Using GFN1-xTB in tblite 0.8.0, we searched for the strain along [100] under uniaxial stress that brings the density of Si5Ge6Sn (Cm) to 4.077 g/cm³, with a tolerance of 0.005 g/cm³. Our runs are restricted to -2.4, -1.2, 0, +1.2 and +2.4 %, which means any answer must come from among these points.

A first run at +1.2 % yielded 4.019 g/cm³.

The value obtained so far was too low, and since stretching a crystal usually lowers its density, the search moved to −1.2 %, which gave 4.066 g/cm³.

The last step went in the right direction but not far enough, so we continued further to −2.4 %, which gave 4.089 g/cm³.

With the neighbouring settings −2.4 % and −1.2 % bracketing the target of 4.077 g/cm³ but neither result within the tolerance, the search concluded without success. Of the two, −1.2 % came nearest, at 4.066 g/cm³. Linear interpolation between them gives an estimate of about −1.8 %.